We look for the crystal among 9 films that contain tantalum whose net spin moment per atom is 0.68 μB, within 0.02 μB, and calculate the net spin moment per atom of one candidate at a time with r2SCAN in VASP 6.6.1. A prior relaxation with PBEsol supplies the crystal structures for these calculations. Earlier calculations supply the density of states near the Fermi level for all candidates, and the table below lists them.

\begin{tabular}{lrrr}
\hline
candidate & crystal structure & film & DOS within 0.2 eV of the Fermi level (states/eV per atom) \\
\hline
Ta5Al6Co9(0001) & – & 10 Å, Al at the surface & 0.36 \\
Hf3TiTa2Si4(100) & – & 14 Å, Ti at the surface & 0.53 \\
TaCo3(0001) & R-3m & 4.1 Å & 0.69 \\
Ta6Cr4C5(11-20) & – & 8 Å, Cr at the surface & 0.69 \\
Ta5Co9Ag6(0001) & – & 10 Å, Ag at the surface & 0.48 \\
TiTa2(110) & – & 14 Å, Ti at the surface & 1.19 \\
Ta2VN3(10-10) & – & 8 Å, V at the surface & 0.36 \\
TaVN(100) & P4/nmm & 6.1 Å & 0.48 \\
TaVN2(11-20) & P-6m2 & 8.5 Å & 0.15 \\
\hline
\end{tabular}

For films that contain tantalum, earlier results link a higher density of states near the Fermi level to a larger net spin moment per atom in most cases, and the search relies on this link.

For the first candidate, TaVN(100), the calculation gives 0.32 μB.

Since the value is too low, the search moves to TaCo3(0001), whose density of states near the Fermi level is higher at 0.69 states/eV per atom. Its result is 0.69 μB.

This crystal fits the target of 0.68 μB, and the search concludes after two runs in total.